Finding the biaxial strain in the (0001) plane that gives Al2PN (R3m) a chosen strain normal to the plane

In this search, the setting that changes is the biaxial strain in the (0001) plane, and the goal is a strain normal to the plane of 0.78 % for Al2PN (R3m), within 0.07 %. All runs use PBE+D3(BJ) in CP2K 2026.2. The calculations can only be carried out at a fixed set of settings, namely -1.5, -0.75, +0.75 and +1.5 %.

The search opens at +1.5 %, with a result of -0.62 %.

The value so far is too low. Since a crystal that is stretched in a plane usually gets thinner across it, the next setting to try is -0.75 %, on the side this points to. It gives 0.33 %.

The last two points, joined by a straight line, suggest about -1.82 %. So the next run is at -1.5 %, the nearest setting, with a result of 0.76 %.

This result is within the tolerance, which brings the search to an end.